Among 9 films with (110) faces that contain nitrogen, we look for an ionisation energy of 6.11 eV, with a tolerance of 0.09 eV. The ionisation energy is calculated with LDA in Quantum ESPRESSO, one crystal after another. The band gap of each candidate is known from previous calculations and is given in the table.

```
candidate       crystal structure                    film  band gap (eV)
YScAl2N4(110)                   –   8 Å, Y at the surface          0.218
Ga3B2N5(110)                    –   8 Å, B at the surface          1.309
Sc2InN3(110)               I4/mmm                   4.5 Å          1.079
B5P3N2(110)                     –   8 Å, N at the surface          0.428
LiSi2N3(110)               Cmc2_1                  13.7 Å          3.626
ScAlN2(110)                P4/mmm                  12.8 Å          1.111
GaN(110)              zinc blende                   9.5 Å          1.695
Al2Ga3N5(110)                   –  8 Å, Al at the surface          1.646
Sc3AlInN5(110)               I4mm                   8.8 Å          0.928
```

Among films with (110) faces that contain nitrogen, a larger band gap has in earlier results mostly gone with a higher ionisation energy, and we use this to pick the next candidate.

For B5P3N2(110), the first candidate, the ionisation energy is 5.27 eV.

Since the value is too low, we move to Sc2InN3(110), which has a larger band gap (1.079 eV). The result is 4.28 eV.

With Sc2InN3(110), we moved away from the target, which the rule of thumb did not predict. The band gap alone does not decide the outcome. The search continues. We need a higher value, so we choose GaN(110) with its larger band gap of 1.695 eV. It gives 6.07 eV.

This is the crystal we were after, which ends the search after three runs.